Among 13 crystals of space group Pnma that contain phosphorus, we look for a formation energy of -0.5771 eV/atom, allowing a tolerance of 0.0200 eV/atom. The formation energy is computed with SevenNet-l3i5 in SevenNet 0.13.0, one candidate at a time.

Earlier calculations provide the volume per atom for every candidate. These values are collected below.

| candidate | volume per atom (Å³) |
|---|---|
| ZrNbP | 17.72 |
| NbMnP | 13.25 |
| CoReP | 11.95 |
| NbCrP | 13.72 |
| MnCoP | 11.27 |
| ZrP2 | 16.90 |
| CoP | 11.44 |
| FeCoP | 10.81 |
| MnP | 11.95 |
| HfNbP | 17.25 |
| CrP | 12.14 |
| WP | 14.72 |
| NbReP | 14.89 |

Among crystals of space group Pnma that contain phosphorus, a larger volume per atom has mostly gone together with a lower formation energy in earlier results, and the choice of candidates is guided by this.

1. We start with ZrP2, which gives -0.9866 eV/atom.
2. The value falls short of the target, so we turn to a smaller volume per atom and calculate CoP (11.44 Å³), which yields -0.6246 eV/atom.
3. With the result below the target, we continue with FeCoP, whose volume per atom is smaller at 10.81 Å³. It gives -0.5812 eV/atom.

The search thus ends with this crystal, which meets the target within the tolerance.